PBE calculations in VASP are run on 10 films that contain gallium, one at a time, until one shows a surface energy of 0.773 J/m² within 0.030 J/m².

The mean nearest-neighbour distance of every candidate is known from earlier calculations and listed below.

<table>
<tr><th>candidate</th><th>crystal structure</th><th>film</th><th>mean nearest-neighbour distance (Å)</th></tr>
<tr><td>Ga6AsP5(100)</td><td>C2</td><td>17.6 Å</td><td>2.38</td></tr>
<tr><td>GaInP2(100)</td><td>Pmn2_1</td><td>4.0 Å</td><td>2.36</td></tr>
<tr><td>Ga3Sn(010)</td><td>Cm</td><td>7.8 Å</td><td>2.61</td></tr>
<tr><td>GaIr2Pb(11-20)</td><td>P-6m2</td><td>5.9 Å</td><td>2.58</td></tr>
<tr><td>AlGaIn2N4(010)</td><td>Cm</td><td>6.7 Å</td><td>1.94</td></tr>
<tr><td>Ga2In2AsP3(11-20)</td><td>R3m</td><td>6.1 Å</td><td>2.44</td></tr>
<tr><td>Ga5SbP4(100)</td><td>Imm2</td><td>6.0 Å</td><td>2.40</td></tr>
<tr><td>GaIn2As3(11-20)</td><td>P3m1</td><td>4.3 Å</td><td>2.53</td></tr>
<tr><td>Ga3Sb2P(100)</td><td>I-4m2</td><td>6.3 Å</td><td>2.54</td></tr>
<tr><td>Al2GaAsN2(100)</td><td>P2_1</td><td>15.5 Å</td><td>2.00</td></tr>
</table>

Earlier calculations on films that contain gallium show mean nearest-neighbour distances and surface energies mostly moving in opposite directions: a larger mean nearest-neighbour distance tends to come with a lower surface energy. The search relies on this.

Ga3Sb2P(100) is calculated first and gives 0.510 J/m².

To raise the value, the next choice has a smaller mean nearest-neighbour distance: Ga6AsP5(100), with 2.38 Å, giving 0.741 J/m².

A linear estimate from the last two results places the target near a mean nearest-neighbour distance of 2.36 Å. The closest candidate left is GaInP2(100), at 2.36 Å, which yields 0.445 J/m².

The result for GaInP2(100) moved away from the target, against the rule of thumb, so the mean nearest-neighbour distance is not all that counts. The search continues. Since the value falls short of the target, we pick Al2GaAsN2(100), with a smaller mean nearest-neighbour distance of 2.00 Å. Its result is 0.768 J/m².

This is the crystal the search was looking for. It took four runs.